The task is to find the share of Ti replaced by Hf at which the lattice parameter c of Ti3WO8 (C222) reaches 5.52 Å, within 0.01 Å. Calculations with MACE-MPA-0 in MACE 0.3.16 answer this. Calculations are available only at 0, 33.3, 66.7 and 100 %.

Run 1 is at 100 % and gives 5.71 Å. A value that is too high came from the first run. That run used a setting at the end of the range. The remaining candidates all lie on one side. 33.3 % comes next. The result is 5.55 Å. The change was in the right direction but too small. So the search moves on to 0 %. The value there is 5.50 Å. No setting meets the tolerance. The target of 5.52 Å falls between the results for 0 % and 33.3 %. These two settings are neighbours. 0 % comes closest, at 5.50 Å. Linear interpolation puts the target at about 13 %.